Goal: pick, from 11 crystals that contain niobium, a crystal with a density of 10.43 g/cm³ within 0.30 g/cm³. The density comes from PBE runs in CP2K, one candidate at a time. We have the mean atomic mass for all candidates in advance, as listed here.

```
candidate   structure  mean atomic mass (u)
ZrTiNbN3         Imm2                  45.7
TiNbSi2Ge2         C2                  57.0
Li2TaNbN4        C2/m                  43.0
Ta3Nb3Zn4        Amm2                 108.3
Nb3Ge4Sn         Pmm2                  86.0
Zr2TaNbO8       P-4m2                  48.7
Li3NbTeS3         R3m                  42.2
HfNb3O8          Cmmm                  48.8
Na2TaNbS6          R3                  51.2
NbAs2            C2/m                  80.9
HfNbNi2        P4/mmm                  97.2
```

Among crystals that contain niobium, those with a higher mean atomic mass mostly have a higher density, according to earlier results. We use this to choose the next candidate. Starting with Na2TaNbS6, we obtain 3.87 g/cm³. Below target. Next comes Ta3Nb3Zn4, with a higher mean atomic mass (108.3 u), and the result is 10.75 g/cm³. To bring the value down, we pick a crystal with a lower mean atomic mass, HfNbNi2 at 97.2 u. It gives 10.56 g/cm³. The result lies within the tolerance, so this is the crystal we look for, found after three runs.